**Searching crystals that contain aluminium for a crystal with a wanted formation energy**

This search covers 10 crystals that contain aluminium and targets a formation energy of -1.02 eV/atom within 0.05 eV/atom. The formation energy is calculated for each candidate in turn, with PET-OMAD-S+D3(BJ) in UPET. Earlier calculations give the volume per atom of each candidate, listed below.

\begin{tabular}{lrr}
\hline
candidate & structure & volume per atom (Å³) \\
\hline
Al5GaP4N2 & Cm & 16.17 \\
Al2In5SbAs6 & Imm2 & 26.56 \\
AlIn2AsP2 & P3m1 & 23.84 \\
Sc2AlInN4 & P3m1 & 13.20 \\
Al2In2Sb3As & Cmm2 & 29.05 \\
YAl2InN4 & R3m & 10.59 \\
Al4Ga2AsP5 & Cm & 20.19 \\
Al2GaInP4 & I-42m & 20.91 \\
AlIn3Sb2As2 & Fmm2 & 28.85 \\
Sc3AlInN5 & Cm & 10.63 \\
\hline
\end{tabular}

Since earlier results for crystals that contain aluminium mostly pair a larger volume per atom with a higher formation energy, we choose candidates accordingly.

Our first calculation, for AlIn3Sb2As2, yields -0.07 eV/atom. To bring the value down, the search moves to a smaller volume per atom and takes Al5GaP4N2 (16.17 Å³), which gives -0.59 eV/atom. The result is above the target. Next is YAl2InN4, with a smaller volume per atom of 10.59 Å³, giving -1.04 eV/atom. This crystal is the one we were looking for, and the search ends here after three runs.